Among 10 films with (110) faces, which one has an ionisation energy of 2.84 eV, within 0.05 eV? I find out with PW91 calculations in VASP, one crystal at a time. I took crystal structures that had already been relaxed with PBEsol. Before starting, I list the band gap of the candidates, which earlier calculations have already provided.

```
candidate      crystal structure                     film  band gap (eV)
CuBr(110)            zinc blende                   15.8 Å          0.942
SiGe(110)            zinc blende          7.9 Å, H-capped          1.257
ZnTe(110)            zinc blende                    6.4 Å          1.488
Al5B2N7(110)                   –   11 Å, B at the surface          1.301
ZrSiO4(110)                F-43m                   11.7 Å          1.049
AlN(110)                       –  11 Å, Al at the surface          2.597
TiTaO4(110)               I4_1md                    9.5 Å          0.169
Ba2AgSb(110)             Heusler                   11.6 Å          0.147
InAlN2(110)                I-42d                   10.0 Å          1.047
Al5Ga2N7(110)                  –  11 Å, Ga at the surface          2.447
```

Among films with (110) faces, earlier results show that a larger band gap mostly comes with a higher ionisation energy. So I use the band gap to decide which candidate to try.

Starting with AlN(110), I find 5.63 eV. Since the value is too high, I move to TiTaO4(110), whose band gap is smaller at 0.169 eV. The result is 4.70 eV. This is too high, so I take a crystal with a smaller band gap next: Ba2AgSb(110), whose band gap is 0.147 eV. It gives 2.83 eV. I have found my crystal. Ba2AgSb(110) comes to 2.83 eV, after three runs in total.